# LuTa2InO8 (P2): density against biaxial strain in the (001) plane

This search varies the biaxial strain in the (001) plane for LuTa2InO8 (P2). The target is a density of 8.51 g/cm³, give or take 0.02 g/cm³. The calculations use r2SCAN in the unnamed code. Runs are possible only at -1.5, 0, +1.5 and +3 %.

First run: at 0 %, the value is 8.79 g/cm³.

The value so far is too high. We know that stretching a crystal usually lowers its density. This points to +1.5 % as the next setting. It gives 8.64 g/cm³.

Drawing a straight line through the last two results gives about +2.8 %. The nearest setting we can use is +3 %. There the value is 8.50 g/cm³.

The tolerance is met, so the search ends. It took three runs in total.